## Determination of the biaxial strain in the (001) plane that gives Ta (bcc) a prescribed density

The question considered here is at which biaxial strain in the (001) plane the density of Ta (bcc) reaches 16.662 g/cm³, to within 0.030 g/cm³. It is answered by calculations with PBE in CP2K. Calculations can be performed only at the following settings: -2, -1, 0, +1 and +2 %.

Starting at 0 %, one obtains 16.514 g/cm³. The next run uses −2 % and gives 16.776 g/cm³. This setting was chosen because the value so far was too low, and stretching a crystal usually lowers its density. A linear estimate from the last two results places the target near −1.1 %. The run is therefore made at −1 %, the closest setting available, and yields 16.650 g/cm³. This value lies within the tolerance, so no further runs are needed.